We look for a crystal with a minimum direct gap of 2.754 eV, within 0.100 eV. There are 11 crystals that contain gallium to choose from. Each candidate is calculated on its own, with RPBE in GPAW 26.7.0. Before these calculations, the structures were relaxed with a different method, PBEsol. For every candidate, the mean atomic mass is known in advance. Here it is.

| candidate | mean atomic mass (u) |
|---|---|
| Y2AlGaO6 (P-6m2) | 37 |
| Ga2CuAgSe4 (I-4) | 78 |
| AlGa2InO6 (Cm) | 38 |
| LuGaO3 (Imm2) | 59 |
| Al2GaB2N5 (Cm) | 22 |
| GaIn2P3 (Imm2) | 65 |
| Ga4SnO8 (C2/m) | 40 |
| Ga4SiO8 (C2/m) | 33 |
| Ga4GeO8 (C2/m) | 37 |
| AlGaInN3 (P3m1) | 42 |
| GaAlP2 (R3m) | 40 |

Which candidate comes next? For crystals that contain gallium, earlier results help. A higher mean atomic mass there mostly means a smaller minimum direct gap.

The search begins with Ga2CuAgSe4, which gives 0.235 eV. This falls short. We try AlGaInN3, with a lower mean atomic mass of 42 u. It gives 0.564 eV. Too low. We move to a lower mean atomic mass and choose Al2GaB2N5, whose mean atomic mass is 22 u. The result is 3.110 eV. The value is above the target. So the next crystal should have a higher mean atomic mass. Ga4SiO8 has 33 u, and it gives 2.801 eV. The search ends here, after four runs. This is the crystal we looked for.